### A target effective hole mass sought within crystals of three elements

The aim is to identify, among 15 crystals of three elements, one whose effective hole mass equals 1.56 mₑ within 0.08 mₑ. Each candidate is calculated separately in Quantum ESPRESSO 7.5 using PBEsol. Previous calculations give the following values of the minimum direct gap for the candidates.

| candidate | structure | minimum direct gap (eV) |
|---|---|---|
| AlGa3P4 | P-43m | 1.517 |
| ZnIn2Se4 | I-4 | 0.909 |
| ScTaO4 | I-4m2 | 3.018 |
| ScSbO4 | I4_1/amd | 2.235 |
| Sc2AsN | Cm | 1.083 |
| Y5InN6 | C2/m | 1.061 |
| MgSb2O6 | P4_2/mnm | 1.190 |
| LiBiO3 | R3c | 0.863 |
| BeCdF4 | Cmmm | 4.122 |
| YGaN2 | R-3m | 1.913 |
| CaPbF4 | R-3m | 4.859 |
| Li2CN2 | I4/mmm | 3.645 |
| La5YO9 | Cm | 3.915 |
| NbAlO4 | P2_12_12 | 2.589 |
| Ga3As2P | P6_3mc | 0.729 |

Among crystals of three elements, earlier results indicate that a larger minimum direct gap mostly goes with a larger effective hole mass. The choice of candidates follows this trend. For the first candidate, Ga3As2P, the calculation yields 0.14 mₑ. This lies below the target. With its larger minimum direct gap of 2.589 eV, NbAlO4 is calculated next and gives 1.52 mₑ. The deviation from the target is within the tolerance, which identifies this crystal as the one sought.